One of 11 crystals of space group P-3m1 that contain ruthenium is wanted with an elastic constant C11 of 149.62 GPa, within 10.00 GPa. Candidates are calculated one at a time with PET-OMat-S, using UPET.

For every candidate, the volume per atom is known from previous calculations, as the following table shows.

\begin{tabular}{lr}
\hline
candidate & volume per atom (Å³) \\
\hline
Ni2RuSi6 & 13.973 \\
CoRu4 & 13.300 \\
NbAl2Ru3 & 14.435 \\
PtRu4 & 14.152 \\
Ni7RuSi4 & 11.227 \\
MnCo2RuPb2 & 15.851 \\
TiAl2Ru3 & 13.939 \\
Al6Cu2Ru & 16.414 \\
MnCo2RuSn2 & 14.776 \\
MnCo2RuGe2 & 12.667 \\
MnCo2RuSi2 & 11.730 \\
\hline
\end{tabular}

Earlier results for crystals of space group P-3m1 that contain ruthenium offer a useful guide: among them, a larger volume per atom mostly goes with a lower elastic constant C11. That pattern shapes the choice of which candidate to try.

For Ni7RuSi4, the first crystal tried, the result is 340.36 GPa.

Since the value is above the target, the search moves to a crystal with a larger volume per atom, namely TiAl2Ru3 (13.939 Å³), which gives 321.21 GPa.

Being too high, the result points towards a larger volume per atom, so Al6Cu2Ru is tried next. Its volume per atom is 16.414 Å³, and it yields 146.30 GPa.

That is within the tolerance, so this crystal is the one the search was looking for, found after three runs.